The aim is the biaxial strain in the (0001) plane giving WMo3N4 (P-3m1) a density of 10.171 g/cm³, within 0.030 g/cm³, found by PBE calculations in Quantum ESPRESSO. Values exist only at 0, +1.5, +3 and +4.5 %, with no intermediate settings.

The first run, at 0 %, gives 10.831 g/cm³. The result is too high, and because stretching a crystal usually lowers its density, the correction points toward +3 %. The run there gives 10.383 g/cm³. A linear estimate places the target at about +4.4 %. The run at the nearest setting, +4.5 %, yields 10.173 g/cm³. As this lies within the tolerance, no further runs are needed. The search took three runs.